We search among 9 crystals that contain sodium for one with an elastic constant C33 of 56.7 GPa. A difference of 4.0 GPa is allowed. Each candidate is calculated in turn with PET-OMat-S in UPET.

Earlier calculations give the volume per atom of each candidate. The table below lists them.

\begin{tabular}{lr}
\hline
candidate & volume per atom (Å³) \\
\hline
RbNaNbSe2 (P3m1) & 28.6 \\
Na4Ca2CS2 (P4/mmm) & 23.1 \\
NaLaNi4Si2 (P-6m2) & 17.4 \\
NaNbO3 (R-3) & 13.5 \\
NaAu2 (P6/mmm) & 19.7 \\
Na6TeC (R-3m) & 28.3 \\
NaRhGe3 (I4mm) & 19.9 \\
NaGaS2 (I4/mcm) & 20.8 \\
NaAsTeSe (P3m1) & 34.7 \\
\hline
\end{tabular}

Earlier results hold a useful hint for crystals that contain sodium. Those with a larger volume per atom tend to have a lower elastic constant C33. So the volume per atom guides the search.

We start with Na6TeC. The result is 3.5 GPa. This lies below the target. So we move to a smaller volume per atom. NaGaS2 has 20.8 Å³ and gives 122.3 GPa. The straight line through the last two results reaches the target at a volume per atom of about 24.9 Å³, and Na4Ca2CS2 (23.1 Å³) is closest among those left. It gives 31.7 GPa. The search is over, and it found nothing. By the results and the search rule, the volume per atom of the wanted crystal should be between 20.8 Å³ and 23.1 Å³. No untried candidate has a value there. The best result was that of Na4Ca2CS2, which gave 31.7 GPa.